On the share of In replaced by Ga required for a given density in In4SbP3 (P-43m)

This page records a search for the share of In replaced by Ga that brings the density of In4SbP3 (P-43m) to 4.555 g/cm³ (tolerance 0.030 g/cm³), using WC as implemented in GPAW 26.7.0. Only the following settings can be computed: 0, 25, 50, 75 and 100 %.

The first run, at 75 %, gives 4.740 g/cm³. The result lies too high, and one run alone does not indicate the direction of change. A second calculation at 50 % yields 4.886 g/cm³. Reversing direction to 100 % gives 4.571 g/cm³, as the previous step had led away from the target. This agrees with the target of 4.555 g/cm³ within the tolerance, and the search ends after three runs.

All of the runs discussed so far are collected in the table below, in chronological order.

```json
[
  {"share replaced (%)": 75, "density (g/cm³)": 4.740},
  {"share replaced (%)": 50, "density (g/cm³)": 4.886},
  {"share replaced (%)": 100, "density (g/cm³)": 4.571}
]
```